Here we search 14 crystals that contain chlorine for a longitudinal speed of sound of 3.767 km/s. The tolerance is 0.070 km/s. We calculate one candidate after the other with PBEsol in Quantum ESPRESSO.

For each candidate we already know the mean atomic mass. The table lists it.

```
candidate,mean atomic mass (u)
BaNa4S2Cl2 (P4/mmm),40.48
Li4H3Cl (Pm-3m),8.28
SrHCl (P6_3/mmc),41.36
Li2ICl (P4/mmm),44.06
CsRbLiInCl6 (F-43m),55.28
KNa3Cl4 (Pm-3m),31.23
Cs2RbCl3 (P-3m1),76.27
Na3Li3Br2Cl4 (C2/m),32.62
CsSrCl3 (Cmcm),65.38
Ag2ICl (P3m1),94.52
TlCl (Cmcm),119.91
KClF4 (I4/mcm),25.09
RbAgCl2 (P4/mmm),66.06
Cs2NaYCl6 (Fm-3m),59.04
```

Earlier results give us a rule of thumb for crystals that contain chlorine. When the mean atomic mass is higher, the longitudinal speed of sound is mostly lower. This guides which candidate we try. The first candidate is CsRbLiInCl6. Its longitudinal speed of sound comes out as 3.445 km/s. That is too low. So next we pick a crystal with a lower mean atomic mass: SrHCl, at 41.36 u. It gives 4.530 km/s. A straight line through the last two results puts the target at a mean atomic mass of about 51.15 u. Of the crystals left, Li2ICl comes nearest, at 44.06 u. It gives 3.790 km/s. This is the crystal we were looking for.